Among 11 crystals that contain titanium, one with a density of states near the Fermi level of 2.264 states/eV per atom is sought. The tolerance is 0.020 states/eV per atom. Candidates are calculated one after another with PBE in SIESTA. For each candidate, the mean nearest-neighbour distance is already known from previous calculations. The table collects these values.

| candidate | structure | mean nearest-neighbour distance (Å) |
|---|---|---|
| TiTaAlRh | P4mm | 2.76 |
| Ti4TeSe3 | P-6m2 | 2.65 |
| TiTaPb2O6 | P4/mmm | 2.16 |
| Ti3P2S3 | P-62m | 2.45 |
| HfTi | CsCl type | 2.95 |
| Ti4AlSiC2 | Pm | 2.18 |
| TiMnCo2 | Heusler | 2.53 |
| ZrTiSi2 | P2_1/m | 2.55 |
| Ti3SiO4 | Imm2 | 2.10 |
| Zr2TiNiSi4 | Pm | 2.51 |
| TiWMoC2 | R3m | 2.13 |

For crystals that contain titanium, earlier results link mean nearest-neighbour distance and density of states near the Fermi level. A higher value of one mostly comes with a higher value of the other. The choice of candidates follows this.

1. The first run is for TiTaPb2O6. It gives 0.303 states/eV per atom.
2. The value is below the target. The next candidate should have a larger mean nearest-neighbour distance. HfTi has 2.95 Å, and it gives 2.274 states/eV per atom.

This value is close enough to the target. No further crystal is checked.